# Control of the shortest interatomic distance of Mo2N (I4_1/amd) by the pressure

We ask at which pressure the shortest interatomic distance of Mo2N (I4_1/amd) reaches 1.994 Å within 0.005 Å, and answer this with PBE calculations in the unnamed plane-wave code. We compute this quantity only at -2, -1, 0, 3, 15, 30, 50 and 75 GPa.

A first calculation at 30 GPa gives 2.046 Å. So far the value is too high. The known trend that pressure usually brings the atoms closer together points toward 75 GPa, and the run there produces 1.995 Å. With this value inside the tolerance around the target of 1.994 Å, the search concludes.